**How the share of Fe replaced by Al changes the net spin moment per atom of FeCo (CsCl type)**

The target is a net spin moment per atom of 1.743 μB for FeCo (CsCl type). A deviation of up to 0.080 μB is acceptable. We change the share of Fe replaced by Al and calculate with PBE in the unnamed plane-wave code. Keep in mind that only a few settings are available. They are 0, 25, 50 and 75 %.

The first run is at 50 %. It gives 1.223 μB.
The value falls short of the target. To learn which way to go, we need another point. At 75 % we obtain 0.625 μB.
The last two runs define a straight line. That line hits the target near 28 %. We run at 25 %, the nearest setting, and obtain 1.772 μB.
This value lies within the tolerance. The search ends after three runs.